The target is a band gap of 1.041 eV, within 0.200 eV. There are 15 crystals of three elements to choose from. Candidates are calculated one by one, using PBEsol0 in VASP. The geometries were not relaxed in this step. They had been relaxed with PBEsol before. No calculation is needed for the mean atomic mass. It is known for every candidate, as listed.

| candidate | mean atomic mass (u) |
|---|---|
| LaAlO3 (R-3c) | 43 |
| Ga4InAs5 (I-4) | 77 |
| MgSnO3 (R-3) | 38 |
| TiGeO4 (P-3m1) | 31 |
| Cd5Te4S (R3m) | 110 |
| HfNiGe (half-Heusler) | 103 |
| ScGa3O6 (R3) | 35 |
| Hg2TeS (P-4m2) | 140 |
| GaInO3 (R3c) | 47 |
| ScCuS2 (P3m1) | 43 |
| In4Sb3P (P-4m2) | 107 |
| Na2Pd3Se4 (Fddd) | 76 |
| In8Sb7As (Fmm2) | 115 |
| Sc3BiO6 (R3) | 44 |
| Ga3SbAs2 (I-4m2) | 80 |

Among crystals of three elements, a higher mean atomic mass mostly goes with a smaller band gap. Earlier results show this. We use it to pick the next candidate.

Hg2TeS is calculated first. The result is 0.571 eV. The value falls short. So the search moves to a lower mean atomic mass. Next is In8Sb7As, with 115 u. It yields 0.904 eV. That is close enough to 1.041 eV. So this crystal is the answer. It took two runs.